The task: find the strain along [100] under uniaxial stress that gives Zr2TiVC4 (Pmmm) a density of 5.880 g/cm³, within 0.005 g/cm³. We use PBE in VASP 6.6.1. Only the settings 0, +1, +2 and +3 % are available for a run, and the search stays within them.

At +2 %, the first calculation yields 5.912 g/cm³.

At this point the value is too high. The next run uses +3 %, because stretching a crystal usually lowers its density, and it gives 5.878 g/cm³. The search ends here, since the result matches 5.880 g/cm³ within the tolerance.